Using the chgnet package with CHGNet 0.3.0, we search for the pressure at which the mean nearest-neighbour distance of BP (wurtzite) equals 1.943 Å, allowing 0.003 Å. Runs can be performed at 0, 2, 4 and 8 GPa, but not at any intermediate setting.

Starting at 0 GPa, we obtain 1.964 Å. The result so far is too high. Since pressure usually brings the atoms closer together, we move to 4 GPa, which gives 1.949 Å. Not far enough yet. Continuing to 8 GPa gives 1.934 Å. Between the neighbouring settings 4 GPa and 8 GPa the result passes through 1.943 Å, yet neither run falls within the tolerance. Of the two, 4 GPa is closer, giving 1.949 Å. Interpolating linearly, we expect the target at roughly 5.6 GPa.